Here we search for a minimum direct gap of 2.5 eV, within 0.3 eV, among 11 crystals with the wurtzite structure. Candidates are calculated one at a time with PBE in FLEUR MaX-R8.1.

For every candidate, the mean atomic mass is known in advance. Here are the values:

\begin{tabular}{lr}
\hline
candidate & mean atomic mass (u) \\
\hline
MgSe & 51.6 \\
LiF & 13.0 \\
ZnO & 40.7 \\
LiBr & 43.4 \\
BSb & 66.3 \\
AlSb & 74.4 \\
LiCl & 21.2 \\
CuCl & 49.5 \\
MgTe & 76.0 \\
BeO & 12.5 \\
AlN & 20.5 \\
\hline
\end{tabular}

Among crystals with the wurtzite structure, earlier results show the minimum direct gap mostly falling as the mean atomic mass rises: a higher mean atomic mass usually means a smaller minimum direct gap. This guides the search. Starting with LiBr, we get a minimum direct gap of 4.9 eV. Too high. Next is BSb, whose mean atomic mass is higher, at 66.3 u. Its result is 1.2 eV. From a linear estimate based on the last two runs, the target should lie at a mean atomic mass near 58.3 u. The closest candidate left is MgSe, with 51.6 u. Its result is 2.6 eV. This is within the tolerance, so this crystal is the one we were looking for.